## Search over strain along [100] under uniaxial stress for the band gap of BaNiF4 (Cmc2_1)

Search over strain along [100] under uniaxial stress for BaNiF4 (Cmc2_1). Target band gap: 3.03 eV ± 0.01 eV. Method LAK, program VASP. The crystal structures used here had been relaxed with PBEsol. The grid of settings is fixed at -1.5, -0.75, 0, +0.75 and +1.5 %, so every run has to use one of these.

The first calculation, at +1.5 %, returns 3.01 eV. Too low on the first run, which already used an extreme setting. The search can only continue on the opposite side. +0.75 % gives 3.04 eV. That meets the target of 3.03 eV within tolerance. Search closed after two runs. Interpolated setting for exactly 3.03 eV: about +1.000 %.